Search among 14 films with (100) faces that contain silicon for a work function of 4.96 eV, within 0.07 eV. Each candidate is calculated separately with PBEsol, using the unnamed code. Previous calculations provide the mean nearest-neighbour distance of all candidates. They are collected in the following table.

| candidate | crystal structure | film | mean nearest-neighbour distance (Å) |
|---|---|---|---|
| LaCoSi(100) | P4/nmm | 6.0 Å | 2.45 |
| Hf2SiGe3(100) | – | 8 Å, Si at the surface | 2.60 |
| Th5Fe4Pd6Si10(100) | – | 10 Å, Fe at the surface | 2.44 |
| ZrPtSi2(100) | Pmn2_1 | 4.1 Å | 2.50 |
| Hf2TaSi2(100) | P4/mbm | 6.8 Å | 2.57 |
| NiPtSi(100) | I-4m2 | 5.8 Å | 2.33 |
| La2Co2SiSn(100) | – | 8 Å, Sn at the surface | 2.48 |
| ZrTi2TaSi4(100) | – | 10 Å, Ta at the surface | 2.55 |
| CoNi2Si6(100) | Immm | 7.6 Å | 2.30 |
| Ti2NiPtSi2(100) | Pmn2_1 | 7.4 Å | 2.39 |
| Mg2SiSnN4(100) | I-4 | 7.1 Å | 1.85 |
| Ru2SiGe(100) | P2_1 | 9.5 Å | 2.43 |
| Si2GeSnC2(100) | Imm2 | 7.8 Å | 2.01 |
| Nb3Si3SnAs2(100) | – | 10 Å, Sn at the surface | 2.58 |

Within films with (100) faces that contain silicon, earlier results show that candidates with a larger mean nearest-neighbour distance mostly have a smaller work function. The next candidate is chosen accordingly.

First candidate: Th5Fe4Pd6Si10(100), with 4.30 eV. Since the value is below the target, we move to a smaller mean nearest-neighbour distance and take CoNi2Si6(100), whose mean nearest-neighbour distance is 2.30 Å. The result is 4.97 eV. This is the crystal that was looked for. The search took two runs.